## Solving for the pressure at which InAuPd2 (Heusler) reaches a target lattice parameter a

We seek the pressure at which InAuPd2 (Heusler) has a lattice parameter a of 6.2911 Å, within 0.0050 Å. The calculations use LDA in SIESTA. The available settings are 0, 2.5, 5 and 10 GPa. No others can be used.

We start at 10 GPa. The result is 6.2421 Å.

The value so far is too low. We know that pressure usually shortens the lattice parameters. The next setting is therefore 2.5 GPa. It gives 6.3182 Å.

From the last two runs, a straight line gives about 5.2 GPa. We take 5 GPa, the nearest setting. It returns 6.2930 Å.

That lies within the tolerance. The search took three runs.

Below is the complete list of runs, in the order in which they were done.

```
pressure (GPa)   a (Å)
10              6.2421
2.5             6.3182
5               6.2930
```